The target is a lattice parameter a of 4.7834 Å for TiSi2 (Fddd), within 0.0020 Å, and the setting to find is the pressure. The runs used PBE in CP2K. The available settings for runs are 0, 1.5, 3 and 4.5 GPa, and no others.

At 0 GPa, the first run gives 4.8011 Å. The value so far is too high. Since pressure usually shortens the lattice parameters, the next run was 3 GPa, which gave 4.7680 Å. Drawing a straight line through the last two results puts the target near 1.6 GPa. I ran the nearest setting, 1.5 GPa, and got 4.7841 Å. This lies within the tolerance of the target, which ends the search.

The runs above, in the order they were done:

```json
[
  {"pressure (GPa)": 0, "a (Å)": 4.8011},
  {"pressure (GPa)": 3, "a (Å)": 4.7680},
  {"pressure (GPa)": 1.5, "a (Å)": 4.7841}
]
```